# A beginner's guide to choosing among crystals of space group Cmmm by formation energy

The task is to pick, from 12 crystals of space group Cmmm, the one whose formation energy is -1.210 eV/atom within 0.100 eV/atom. We work through the candidates one by one, using PBE in the unnamed plane-wave code.

Before we start, it helps to look at the mean nearest-neighbour distance of each candidate, which is known from earlier calculations.

```
candidate	mean nearest-neighbour distance (Å)
Fe7Co5Ni2	2.457
ZrTi3Se8	2.518
Zr2NbSiO8	1.918
Al6CoPt5	2.583
FeCo	2.451
NbInO4	2.019
TiNb3O8	2.011
ZrTi3S8	2.392
Hf4CN3	2.277
Cu2AgF4	2.041
ZrTi3O8	1.975
TaMo	2.759
```

Earlier results for crystals of space group Cmmm show that those with a larger mean nearest-neighbour distance mostly have a higher formation energy. We can use this to guide our choice. The first candidate is NbInO4, and its formation energy comes out as -2.178 eV/atom. Since the value falls short, we look for a larger mean nearest-neighbour distance. ZrTi3S8 has 2.392 Å, and its result is -1.240 eV/atom. We are now close enough to the target of -1.210 eV/atom, and this crystal is the one we wanted.